This search looked for a crystal among 12 crystals of three elements whose volume per atom came to 28.60 Å³ within 0.60 Å³, calculating each candidate in turn with LDA in SIESTA.

The known values of mean atomic mass for the candidates were:

\begin{tabular}{lr}
\hline
candidate & mean atomic mass (u) \\
\hline
GeSb2Se4 (R3m) & 90 \\
MgSnO3 (R-3) & 38 \\
NaLi2Pb (Heusler) & 61 \\
AlCuAu2 (I-4m2) & 121 \\
Ga7P5N2 (R3m) & 48 \\
RbMgF3 (cubic perovskite) & 33 \\
ReWSe4 (P-6m2) & 114 \\
ReW2O9 (P-3m1) & 58 \\
Sr4Te3Se (Pm-3m) & 102 \\
PtSn3Te8 (C2/m) & 131 \\
GaAlAs2 (R-3m) & 62 \\
Cu3SbS4 (I-42m) & 55 \\
\hline
\end{tabular}

Among crystals of three elements, a higher mean atomic mass had mostly gone with a larger volume per atom in earlier results, and the candidates were chosen accordingly. RbMgF3 was calculated first and gave 12.62 Å³. The value lay below the target. ReWSe4, with a higher mean atomic mass of 114 u, was calculated next and gave 19.50 Å³. This was too low, so a crystal with a higher mean atomic mass came next: PtSn3Te8, with 131 u. It gave 28.46 Å³. This crystal met the tolerance, and the search stopped after three runs.